Candidates: 15 crystals of space group P4/nmm. Wanted: a longitudinal speed of sound of 5.51 km/s, tolerance 0.20 km/s. The longitudinal speed of sound is computed candidate by candidate with SevenNet-l3i5 in SevenNet 0.13.0. Already available for all candidates: the mean atomic mass.

```
candidate   mean atomic mass (u)
ZnAlFe2Co4                  55.0
NaAlSi                      26.0
MgZn2SiO5                   29.2
AlInFe2Co4                  61.2
MnAlSn                      66.9
ZrTiC2                      40.8
ZrHfN2                      74.4
ZrNbC2                      52.0
NiIrGe                     107.8
MnAlPb                      96.4
SrAlP                       48.5
LaZnSbO                     85.5
ScHfN2                      62.9
ReMoO6                      47.3
LiAlSi                      20.7
```

Earlier results for crystals of space group P4/nmm show a trend. Those with a higher mean atomic mass mostly have a lower longitudinal speed of sound. This guides the choice of the next candidate.

Starting candidate: NaAlSi, with 4.99 km/s. The result is below the target. LiAlSi has a lower mean atomic mass (20.7 u) and is tried next. It gives 5.44 km/s. The target was 5.51 km/s. This crystal meets it. No further candidates are needed.